To find which of 8 crystals with the rock-salt structure reaches a band gap of 4.2 eV (within 0.1 eV), I calculated candidates one after the other using B3LYP in VASP. Relaxation of the structures was done earlier, with PBE. The mean atomic mass was already known for every candidate, as listed below.

| candidate | mean atomic mass (u) |
|---|---|
| CdS | 72.23 |
| MgS | 28.18 |
| MgTe | 75.95 |
| MgO | 20.15 |
| YN | 51.46 |
| AgCl | 71.66 |
| MgSe | 51.64 |
| PbS | 119.63 |

Earlier results for crystals with the rock-salt structure show that those with a higher mean atomic mass mostly have a smaller band gap, so I used that to guide the choice.

The first candidate was AgCl, and its band gap came out as 2.8 eV.

Too low, so I picked YN, whose mean atomic mass of 51.46 u is lower. Its result was 1.6 eV.

For YN the result went the opposite way from what the mean atomic mass suggested, so the mean atomic mass is not the only factor. Since the result was too low, I moved to a crystal with a lower mean atomic mass, MgO (20.15 u), and got 6.7 eV.

Going by a straight line through the last two results, a mean atomic mass of about 35.50 u should hit the target. That made MgS, with 28.18 u, the next choice, and it gave 4.2 eV.

That matches the target of 4.2 eV, so the search among the crystals ended here after four runs.